**Share of N replaced by As required for a specified heat capacity at 300 K in BN (zinc blende)**

Target: a heat capacity at 300 K of 16.3 J/(K·mol of atoms) for BN (zinc blende), tolerance 0.4 J/(K·mol of atoms). Variable: share of N replaced by As. Calculations: PBEsol in VASP. Runs are available only at the following settings: 0, 25, 50, 75 and 100 %.

At 0 %, the first result is 8.1 J/(K·mol of atoms). The extreme setting used first gave a value below the target, so the search continues on one side only, with 50 %. The result is 15.0 J/(K·mol of atoms). The step was too small. Going further, to 75 %, gives 16.2 J/(K·mol of atoms). The result meets the target of 16.3 J/(K·mol of atoms) within tolerance. The search ends after three runs.